## Finding the thickness of a hydrogen-capped film with (001) faces that gives Si (diamond) the wanted minimum direct gap

I want to know at which thickness of a hydrogen-capped film with (001) faces the minimum direct gap of Si (diamond) comes to 1.18 eV, within 0.07 eV. To find out, I run PBE calculations in CP2K 2026.2. All structures come from an earlier relaxation with PBEsol. The settings at which I am able to carry out runs are 4.1, 6.8, 9.5 and 12.2 Å.

At 9.5 Å the calculation gives 1.42 eV.

The value is too high. With only one run I cannot tell in which direction to move, so I try 6.8 Å next and obtain 1.80 eV.

That moved the value away from the target, so I turn around and go to 12.2 Å, which gives 1.22 eV.

The result is close enough to the target, so I end the search after three runs.